### IrO2 (rutile): finding the strain along [100] under uniaxial stress that gives a target transverse strain

We sought the strain along [100] under uniaxial stress at which the transverse strain of IrO2 (rutile) reaches −0.96 %, within 0.09 %. The transverse strain was calculated with PET-OMAD-S in UPET. Only -2, -1, +1 and +2 % are available as settings for the runs.

We started at −2 %. This gives 0.87 %. The current result is too high. Because a crystal that is stretched in one direction usually shrinks across it, the search moved to −1 %, which gave 0.44 %. The linear estimate is +2.3 %. The nearest setting we can use is +2 %. It gives −0.90 %. This lies within the tolerance, which ends the search after three runs.